Here the goal is a mean nearest-neighbour distance of 2.869 Å for AlAs (rock salt), within 0.010 Å, and the setting to vary is share of As replaced by Sb. All runs use r2SCAN in the unnamed code. Keep in mind that calculations could only be done for 0, 25, 50, 75 and 100 %.

Starting at 25 %, the result is 2.698 Å. The result falls short, but one point can't tell which way to move. At 50 %, the second run gives 2.757 Å.

From a linear estimate through the last two runs, the target should be near 97 %. The closest available setting, 100 %, gives 2.863 Å. That matches 2.869 Å within tolerance, so the search is done.

If you want to check the numbers, every run is in the table below, in the order of the steps above.

| share replaced (%) | mean nearest-neighbour distance (Å) |
|---|---|
| 25 | 2.698 |
| 50 | 2.757 |
| 100 | 2.863 |